## Searching sheets that contain oxygen for a desired minimum direct gap

Using LDA in SIESTA 5.4.2, we went through 12 sheets that contain oxygen one candidate at a time, looking for one with a minimum direct gap of 3.290 eV, within 0.090 eV.

Each candidate's mean nearest-neighbour distance is already available from earlier calculations, and we list these values here.

\begin{tabular}{lrr}
\hline
candidate & form & mean nearest-neighbour distance (Å) \\
\hline
ZnSnO2 & single layer & 2.04 \\
Bi2S2O & single layer & 2.51 \\
MgPbO2 & 4 layers & 2.09 \\
ZnSn3O4 & 2 layers & 2.10 \\
Sn3PbO4 & 2 layers & 2.22 \\
CdGe5O6 & single layer & 1.99 \\
SnO2 & single layer & 2.11 \\
CdSn3O4 & 2 layers & 2.18 \\
LiBrO4 & single layer & 1.70 \\
AgBiCl2O & single layer & 2.41 \\
In2BrClO2 & 2 layers & 2.29 \\
SnPb2O3 & single layer & 2.24 \\
\hline
\end{tabular}

We are guided by earlier results for sheets that contain oxygen, in which a larger mean nearest-neighbour distance mostly came with a smaller minimum direct gap.

For AgBiCl2O, the first candidate, we obtain 0.655 eV.

Being below the target, this calls for a candidate with a smaller mean nearest-neighbour distance. CdGe5O6, at 1.99 Å, gives 1.440 eV.

To bring the result up, we pick a crystal with a smaller mean nearest-neighbour distance, namely LiBrO4 (1.70 Å), and obtain 3.231 eV.

The result falls within the tolerance, so this is the crystal the search was after.